This brief looks among 10 crystals that contain vanadium for one with a density of states near the Fermi level of 0.6 states/eV per atom, with a tolerance of 0.1 states/eV per atom. Runs use PBEsol in VASP, one candidate at a time.

I start from the mean nearest-neighbour distances of the candidates, which earlier calculations provide:

```
candidate                 mean nearest-neighbour distance (Å)
Ti2Nb2VN5 (I4mm)                                        2.088
SmVO3 (cubic perovskite)                                2.057
ZrV (CsCl type)                                         2.847
La2VCuO6 (P4/mmm)                                       2.041
Ta3VC4 (Pm-3m)                                          2.192
TaV2MoGe2 (P4mm)                                        2.551
Ba2VSiS6 (P-3m1)                                        2.506
VB2 (R-3m)                                              1.870
HfV2Si3 (Cmmm)                                          2.503
Li2VAgO4 (P-6m2)                                        1.907
```

Guide for the choice: in earlier results for crystals that contain vanadium, crystals with a larger mean nearest-neighbour distance have mostly had a higher density of states near the Fermi level. The search begins with La2VCuO6, with a density of states near the Fermi level of 0.4 states/eV per atom. Too low. I pick Ta3VC4, with a larger mean nearest-neighbour distance of 2.192 Å, and get 0.4 states/eV per atom. The result is below the target. Next is HfV2Si3, whose mean nearest-neighbour distance is larger at 2.503 Å. It gives 0.6 states/eV per atom. It matches the target of 0.6 states/eV per atom, and I stop after three runs.